## The density of states near the Fermi level of crystals that contain sulfur: finding a suitable crystal

The problem is to find which of 13 crystals that contain sulfur has a density of states near the Fermi level of 0.462 states/eV per atom, within 0.020 states/eV per atom. The density of states near the Fermi level is calculated with r2SCAN in the unnamed code, for one candidate at a time. The structures on which these results rest had been relaxed with PBEsol beforehand. Each candidate's mean atomic mass is known already, and the table below lists it.

```
candidate  structure  mean atomic mass (u)
NaTiS2          R-3m                  33.7
NbSbS4          Cmmm                  57.2
CuS        NiAs type                  47.8
Zn2SeS          R-3m                  60.4
RbS2          I4/mmm                  49.9
LiNiSO          P3m1                  28.4
CaFeSO        P6_3mc                  36.0
Hf3As2S3       P-62m                  97.7
LuS2          P4/nmm                  79.7
ZrHf2S6         Immm                  71.2
Pt2TeSe2S         Cm                 118.0
Pd4S         P-42_1c                  91.5
FeCoS2          Imm2                  44.7
```

Among crystals that contain sulfur, a higher mean atomic mass has mostly gone together with a lower density of states near the Fermi level in earlier results. We use this tendency to choose among the candidates.

1. The first calculation, for ZrHf2S6, yields a density of states near the Fermi level of 0.091 states/eV per atom.
2. As the result is too low, we proceed to CaFeSO, whose mean atomic mass of 36.0 u is lower. The calculation gives 0.446 states/eV per atom.

The result matches the target of 0.462 states/eV per atom within the tolerance, so this is the crystal we were looking for.